Share of Sb replaced by Bi as a control on the volume per atom of Sb2Te3 (R-3m)

Calculations with r2SCAN+D3(BJ) in the unnamed code are used to determine the share of Sb replaced by Bi at which Sb2Te3 (R-3m) has a volume per atom of 33.4 Å³, to within 0.1 Å³. No settings other than 0, 25, 50, 75 and 100 % were considered in the runs.

At 0 %, the initial run returns 32.8 Å³. A value that is too low at the very end of the range leaves only one direction open. The search accordingly moves to 50 %, where the result is 33.9 Å³. The last two runs, joined by a straight line, point to roughly 27 %. At 25 %, the closest setting available, the value is 33.4 Å³. This meets the target of 33.4 Å³ within the tolerance, which concludes the search after three runs.